This memo records a search among 16 films that contain nitrogen for a band gap of 1.799 eV within 0.080 eV, calculating one candidate at a time with PBE in VASP 6.6.1.

Candidate mean nearest-neighbour distances from earlier calculations are tabulated below.

```json
[
  {"candidate": "YSc4N5(100)", "crystal structure": "C2/m", "film": "4.7 Å", "mean nearest-neighbour distance (Å)": 2.035},
  {"candidate": "B6As2PN3(10-10)", "crystal structure": "P31m", "film": "8.9 Å", "mean nearest-neighbour distance (Å)": 1.623},
  {"candidate": "AlBN2(010)", "crystal structure": "Cm", "film": "6.8 Å", "mean nearest-neighbour distance (Å)": 1.569},
  {"candidate": "Sc4InN5(100)", "crystal structure": "I4/m", "film": "3.6 Å", "mean nearest-neighbour distance (Å)": 2.118},
  {"candidate": "ZrTi5N6(100)", "crystal structure": "C2/m", "film": "13.0 Å", "mean nearest-neighbour distance (Å)": 2.096},
  {"candidate": "HfN(001)", "crystal structure": "rock salt", "film": "11.4 Å", "mean nearest-neighbour distance (Å)": 2.223},
  {"candidate": "MgGeN2(010)", "crystal structure": "Pna2_1", "film": "6.7 Å", "mean nearest-neighbour distance (Å)": 1.872},
  {"candidate": "TaNb2N3(11-20)", "crystal structure": "–", "film": "9 Å, Ta at the surface", "mean nearest-neighbour distance (Å)": 2.155},
  {"candidate": "B3AsN2(100)", "crystal structure": "Imm2", "film": "5.7 Å", "mean nearest-neighbour distance (Å)": 1.535},
  {"candidate": "YScN2(010)", "crystal structure": "C2/m", "film": "5.0 Å", "mean nearest-neighbour distance (Å)": 2.166},
  {"candidate": "YInN2(100)", "crystal structure": "P4/nmm", "film": "6.9 Å", "mean nearest-neighbour distance (Å)": 2.258},
  {"candidate": "Sc5GaN6(100)", "crystal structure": "C2/m", "film": "13.5 Å", "mean nearest-neighbour distance (Å)": 2.189},
  {"candidate": "Ca3BN3(110)", "crystal structure": "P4/mmm", "film": "10.1 Å", "mean nearest-neighbour distance (Å)": 1.895},
  {"candidate": "NbN(11-20)", "crystal structure": "WC type", "film": "11.8 Å", "mean nearest-neighbour distance (Å)": 2.177},
  {"candidate": "YSc2In2N5(100)", "crystal structure": "C2/m", "film": "9.5 Å", "mean nearest-neighbour distance (Å)": 2.198},
  {"candidate": "ScGa3N4(10-10)", "crystal structure": "–", "film": "11 Å, Sc at the surface", "mean nearest-neighbour distance (Å)": 1.965}
]
```

Earlier results for films that contain nitrogen show that a larger mean nearest-neighbour distance mostly goes with a smaller band gap. This guides the choice among films that contain nitrogen.

The first candidate is Ca3BN3(110), with a band gap of 0.786 eV. To raise the value, a crystal with a smaller mean nearest-neighbour distance is taken: B6As2PN3(10-10), at 1.623 Å. Its result is 0.351 eV. Contrary to expectation, the result for B6As2PN3(10-10) moved away from the target. This shows that the mean nearest-neighbour distance does not account for everything. The search continues from here. Since the value falls short of the target, B3AsN2(100) is chosen next for its smaller mean nearest-neighbour distance of 1.535 Å. Result: 2.602 eV. A straight line through the last two results places the target at a mean nearest-neighbour distance of about 1.566 Å. Of the remaining candidates, AlBN2(010) is nearest, at 1.569 Å, and gives 1.845 eV. The target of 1.799 eV is met by this crystal, and the search stops here.